The task is to find which of 11 crystals that contain oxygen comes to a mean nearest-neighbour distance of 2.37 Å, allowing 0.02 Å. The candidates are calculated with LDA in Quantum ESPRESSO 7.5, one at a time.

The table below lists the known mean atomic mass for each of the candidates.

\begin{tabular}{lrr}
\hline
candidate & structure & mean atomic mass (u) \\
\hline
MgGaInO4 & R3m & 38.98 \\
TiO2 & Pnma & 26.62 \\
MgSiO3 & R3c & 20.08 \\
BaTi2PbO6 & Fm-3m & 53.63 \\
GeO2 & P4\_2/mnm & 34.88 \\
Cu2O & Pn-3m & 47.70 \\
PbO & zinc blende & 111.60 \\
YTaO4 & P-4m2 & 55.64 \\
PNO & I2\_12\_12\_1 & 20.33 \\
RuAsO3 & R3m & 44.80 \\
NbBO4 & I4\_1/amd & 27.95 \\
\hline
\end{tabular}

Previous results for crystals that contain oxygen indicate that the mean nearest-neighbour distance is mostly larger where the mean atomic mass is higher. This relation guided the search.

The first calculation is for Cu2O and gives 1.81 Å.

The value is too low. The next choice is therefore PbO, which has a higher mean atomic mass of 111.60 u, and its result is 2.38 Å.

This result is close enough to the target of 2.37 Å, so the search ends with this crystal after two runs.